## Finding the biaxial strain in the (0001) plane that gives Hf4WC5 (R-3m) a chosen in-plane stress

At which biaxial strain in the (0001) plane does the in-plane stress of Hf4WC5 (R-3m) reach -6.01 GPa, within 0.60 GPa? We answer this with PBEsol calculations in the unnamed plane-wave code. The setting must come from the list -1, -0.5, +0.5 and +1 %, as these are the only values at which a run is possible.

At -0.5 %, the starting point, the calculation yields -2.86 GPa.
The value so far is too high. Since more stretching needs more tensile stress, the next run moves to -1 %, which gives -5.85 GPa.
This lies within the tolerance, and the search ends after two runs.